Among 15 crystals that contain iodine, the aim is one with a band gap of 0.86 eV, give or take 0.08 eV. The band gap is calculated with PBE+D3(BJ) in GPAW for one candidate after another. Earlier calculations already give the volume per atom of each candidate, as the table shows.

```
candidate	structure	volume per atom (Å³)
LiAuIBr	P3m1	28.0
ZrSnAs2I2	P2/m	29.6
Mg2AsI	R3m	30.6
CdI2	P6_3mc	35.4
Li2AlGaI8	I-42m	33.8
AgSbI2Cl2	P3m1	28.8
VSbP2I2	P-6m2	25.0
SbTeI	P2_1/c	36.2
Ga2Te2ICl	P2/m	31.2
SbAs2PI2	P-6m2	24.6
BiSb3I12	R3	40.8
NbSbAs2I2	P-6m2	28.0
HgPb2I6	P3m1	39.7
YTaIBr7	P1	33.6
PI3	R-3	35.6
```

A useful pattern holds for crystals that contain iodine in earlier results: a larger volume per atom mostly comes with a larger band gap. First up is Li2AlGaI8, with a result of 0.00 eV. Since the value is below the target, HgPb2I6 follows, its volume per atom of 39.7 Å³ being larger. It returns 1.31 eV. Going by a straight line through the last two results, the target should sit at a volume per atom of about 37.7 Å³. Next comes SbTeI (36.2 Å³), giving 0.85 eV. This is the crystal the search was looking for, found after three runs.